Using PBE in VASP 6.6.1, we search for the pressure at which the mean nearest-neighbour distance of ZrTaNb4N6 (P3m1) equals 2.189 Å within 0.002 Å. The settings you can choose from are 0, 5, 10, 15 and 20 GPa, and nothing in between can be run.

Starting at 0 GPa, we obtain 2.211 Å.

We move to 5 GPa, since the value so far is too high and pressure usually brings the atoms closer together. This run gives 2.200 Å.

A straight line through the last two runs reaches the target at about 10.0 GPa. The nearest available setting is 10 GPa, which gives 2.189 Å.

We are within the tolerance now, so the search stops here after three runs.